Using VASP 6.6.1 with PBE, we search for the biaxial strain in the (0001) plane that brings the density of states near the Fermi level of Co3RuSi4 (R3) to 0.540 states/eV per atom within 0.004 states/eV per atom. Runs can be carried out only at -2, -1, 0, +1 and +2 %, with no intermediate settings.

Starting from 0 %, the calculation gives 0.562 states/eV per atom. With the result above the target and only one point available, a run at +1 % tests the direction. It returns 0.589 states/eV per atom. A straight line through the last two runs reaches the target at about -0.8 %. The nearest available setting, -1 %, gives 0.539 states/eV per atom. No further adjustment is required, as this result meets the tolerance.